**Finding the pressure at which LaPb3 (Cu3Au type) has the desired density**

Runs with r2SCAN+D3(BJ) in GPAW were used to locate the pressure at which the density of LaPb3 (Cu3Au type) equals 11.902 g/cm³ to within 0.060 g/cm³. We can run the calculations at 0, 2, 4 and 8 GPa and at no other setting.

At 0 GPa, the first calculation gives 10.676 g/cm³. So far the value is too low. The next setting follows from the fact that pressure raises the density, which points to 2 GPa. Its result is 11.041 g/cm³. A linear estimate from the last two points puts the target near 6.7 GPa. The closest setting that can be run is 8 GPa, and it gives 11.944 g/cm³. That result is within the tolerance of the target, which ends the search.

All runs mentioned so far are collected below in the order they were run.

| pressure (GPa) | density (g/cm³) |
|---|---|
| 0 | 10.676 |
| 2 | 11.041 |
| 8 | 11.944 |